# Screening of crystals that contain sodium for a target minimum direct gap

A minimum direct gap of 5.847 eV, within 0.100 eV, is sought among 9 crystals that contain sodium. For this purpose, the candidates are calculated individually with GPAW 26.7.0 at the HSE06@PBE level. The structures used here were obtained from a previous relaxation with PBEsol. The table below summarizes the mean atomic mass of each candidate, which does not need to be calculated.

\begin{tabular}{lrr}
\hline
candidate & structure & mean atomic mass (u) \\
\hline
KNaTaNbO6 & Pmmm & 43.19 \\
NaBr & zinc blende & 51.45 \\
NaLiAl2O4 & C222\_1 & 18.49 \\
KNaTa2O6 & Amm2 & 52.00 \\
NaLiTe & Pnma & 52.51 \\
Na2Te & antifluorite & 57.86 \\
NaAgCl2 & P4/mmm & 50.44 \\
NaAuRe2O8 & I-4 & 60.03 \\
NaTlF2 & R-3m & 66.34 \\
\hline
\end{tabular}

Among crystals that contain sodium, earlier results indicate that the minimum direct gap is mostly smaller where the mean atomic mass is higher. This trend was used in selecting candidates. The calculation for NaAgCl2, chosen as the first candidate, gives 4.797 eV. With the result below the target, KNaTaNbO6 is selected next for its lower mean atomic mass of 43.19 u. This yields 3.755 eV. Against the expected tendency, KNaTaNbO6 gives a value further from the target, so the mean atomic mass cannot be the sole criterion. Further calculations are performed. A crystal with a lower mean atomic mass is required because the result lies below the target. NaLiAl2O4, with a mean atomic mass of 18.49 u, is calculated next and gives 5.832 eV. As this value lies within the tolerance of the target, the search among the crystals was concluded with this candidate.